The task is to find a crystal with a minimum direct gap of 1.241 eV, within 0.060 eV. There are 10 sheets that contain gallium to choose from. We calculate them one by one with PBE+D3(BJ) in GPAW 26.7.0.

For each candidate, earlier calculations provide the mean nearest-neighbour distance. The following table collects them.

```
candidate,form,mean nearest-neighbour distance (Å)
GaInSeS,"parallel, Se over Ga",2.51
GaSBr,single layer,2.47
Ga4SeS3,single layer,2.38
Ga5InSe6,2 layers,2.49
GaIn3Te4,3 layers,2.73
AlGaCl6,single layer,2.34
Ga4In2Se3S3,single layer,2.43
GaInTe2,"turned 180°, Te over In",2.69
Ga6TeSe5,single layer,2.48
Ga5InSe4S2,single layer,2.43
```

Earlier results for sheets that contain gallium show a pattern. Those with a larger mean nearest-neighbour distance mostly have a smaller minimum direct gap. We use this to choose the next candidate.

1. First we calculate AlGaCl6. Its minimum direct gap is 3.945 eV.
2. The result is too high. A crystal with a larger mean nearest-neighbour distance should help. We choose GaInTe2, at 2.69 Å, and get 0.993 eV.
3. The result is too low. A crystal with a smaller mean nearest-neighbour distance should help. We choose GaInSeS, at 2.51 Å, and get 1.215 eV.

With this crystal the search is complete.